**Among crystals of space group P4/mmm that contain tungsten, a crystal with the right formation energy**

Which of 11 crystals of space group P4/mmm that contain tungsten has a formation energy of -0.2800 eV/atom, within 0.0300 eV/atom? To find out, the formation energy is calculated with PBE in CP2K, one candidate at a time.

Earlier calculations already provide the mean nearest-neighbour distance of each candidate, listed in the table below.

| candidate | mean nearest-neighbour distance (Å) |
|---|---|
| WMoSi4 | 2.606 |
| ReWO6 | 1.880 |
| TaAl6W | 2.768 |
| TiRu2W | 2.656 |
| TiWN2 | 2.140 |
| CoRu2W | 2.670 |
| AlCo2W | 2.501 |
| TaWSi2 | 2.534 |
| TiWGe4 | 2.741 |
| NbWGe4 | 2.742 |
| NbAl6W | 2.716 |

In earlier calculations on crystals of space group P4/mmm that contain tungsten, a larger mean nearest-neighbour distance has mostly been accompanied by a higher formation energy, which gives the search a sensible direction.

For WMoSi4, the first crystal tried, the result is -0.4394 eV/atom. That is too low, so the next candidate should have a larger mean nearest-neighbour distance: TiRu2W, with 2.656 Å. It gives -0.2667 eV/atom. That is within the tolerance, so this crystal is the one the search was looking for, found after two runs.